Which of 15 crystals that contain lanthanum has a minimum direct gap of 1.1 eV, within 0.1 eV? The minimum direct gap is calculated for one candidate at a time with PBEsol in VASP 6.6.1. The following table gives the formation energy of the candidates, taken from earlier calculations.

| candidate | formation energy (eV/atom) |
|---|---|
| La2YScO6 (P4/mmm) | -3.2466 |
| La2TiGeO7 (Cmc2_1) | -3.0486 |
| PaBa2LaO6 (Fm-3m) | -3.3177 |
| LaScCdO4 (I4mm) | -2.2807 |
| LaV2BiO8 (I-4m2) | -2.5814 |
| NaLaMg4Bi4 (P2/m) | -0.4751 |
| NaLaZr2O6 (P4/mmm) | -3.2509 |
| La4H3N3 (P2/m) | -1.1020 |
| NaLa3Au2O6 (C2/m) | -2.3858 |
| LaH2F (P6/mmm) | -1.6584 |
| LaCN2F (Cmcm) | -1.7602 |
| LaCO (C2/m) | -1.9321 |
| LaInTeO (R3m) | -1.7300 |
| Cs2LaAgCl6 (Fm-3m) | -1.8979 |
| CaLa2HfO6 (P2_1/c) | -3.5269 |

Among crystals that contain lanthanum, a higher formation energy mostly goes with a smaller minimum direct gap, as earlier results show. We use this to choose among the candidates.

1. The first candidate is NaLa3Au2O6. Its minimum direct gap comes out as 2.8 eV.
2. The result is above the target. The next choice is a crystal with a higher formation energy: NaLaMg4Bi4, at -0.4751 eV/atom. It gives 0.5 eV.
3. From the last two results, a straight line points to a formation energy near -0.9735 eV/atom. La4H3N3 is nearest among those left, with -1.1020 eV/atom, and gives 1.1 eV.

This matches the target of 1.1 eV within the tolerance, so this crystal is the one we are looking for.